For ZrHfAs4 (Pmn2_1), we search for the biaxial strain in the (100) plane that brings the mean nearest-neighbour distance to 2.6538 Å within 0.0030 Å. Each run is an LDA calculation in Quantum ESPRESSO. The choice is limited to -3, -1.5, 0, +1.5 and +3 %. Runs at other settings are not possible.

We start at 0 % and obtain 2.6826 Å. The result so far is too high, and stretching a crystal usually moves its atoms apart. On that basis the search continues with -3 %, which returns 2.6549 Å. At -3 % we obtain 2.6549 Å, close enough to 2.6538 Å. That ends the search after two runs.